# Pressure needed for a chosen minimum direct gap in Ga2B2AsN3 (Pmm2)

This search finds the pressure for which the minimum direct gap of Ga2B2AsN3 (Pmm2) equals 1.06 eV within 0.03 eV. Calculations: rVV10, VASP 6.6.1. The search is limited to 0, 1, 2, 3 and 4 GPa. Runs at other settings are not possible.

We start at 4 GPa. The result is 0.50 eV. After a first run at the end of the range that came out too low, only one direction is left. 3 GPa gives 0.62 eV. A straight line through the last two runs reaches the target near -0.7 GPa. The closest available setting is 0 GPa, which gives 1.07 eV. The result meets the tolerance. We stop here.